Our goal is a density of 9.394 g/cm³, within 0.100 g/cm³, and the candidates are 10 crystals of space group Cmmm. Each is calculated separately with PBE using the unnamed plane-wave code. The mean atomic mass is already known for every candidate, and the table below lists it.

```
candidate,mean atomic mass (u)
Lu,174.97
Hf2Si3,88.25
HfSiO4,45.10
Ga3B2As,50.95
KBe2Br,34.26
Se,78.97
RbGe4,75.20
ScAs6,70.64
Si6Ge,34.45
PtSi3Ge2,70.77
```

In earlier results for crystals of space group Cmmm, a higher mean atomic mass has mostly been accompanied by a higher density. We use this trend to decide which of the candidates to examine.

For the first candidate, Si6Ge, the density is found to be 3.478 g/cm³. The result falls short of the target. We therefore choose Hf2Si3, with its higher mean atomic mass of 88.25 u, and the calculation gives 5.100 g/cm³. Being below the target, the result points toward a higher mean atomic mass, so we calculate Lu (174.97 u) and find 9.442 g/cm³. With that, the search is over, since this crystal matches the target within the tolerance after three runs.